**Searching over the strain along [100] under uniaxial stress for a wanted uniaxial stress in Ba3SrSn4O12 (Pmm2)**

The target for Ba3SrSn4O12 (Pmm2) is a uniaxial stress of -6.08 GPa, within 0.60 GPa. The setting to find is the strain along [100] under uniaxial stress, and PBEsol calculations in VASP are used for it. Keep in mind that runs are restricted to -2.4, -1.2, +1.2 and +2.4 %.

The first run, at +1.2 %, gives 2.74 GPa.

The value so far is too high. Since more stretching needs more tensile stress, the next setting to try is -1.2 %. It gives -2.83 GPa.

Going by a straight line through the last two results, the target should be near -2.6 %. At -2.4 %, the nearest setting, we get -5.82 GPa.

Close enough to the target of -6.08 GPa. The search ends after three runs.